### Searching over the share of Nb replaced by Ta to reach a target density for KNbS3 (R3m)

In this example we wanted to know at which share of Nb replaced by Ta the density of KNbS3 (R3m) reached 3.22 g/cm³, within 0.07 g/cm³. We answered this with MS2 calculations in VASP. We restricted ourselves to 0, 25, 75 and 100 %, because no calculations could be carried out at any other setting.

The first run, at 75 %, gave 4.17 g/cm³. The result was too high. With only one point we could not know which way to go, so a second run at 25 % followed. It gave 3.50 g/cm³. Using a linear estimate from the last two runs, we expected the target at about 4 %. The run at 0 %, the nearest available setting, gave 3.18 g/cm³. This was within the tolerance, so the search stopped here.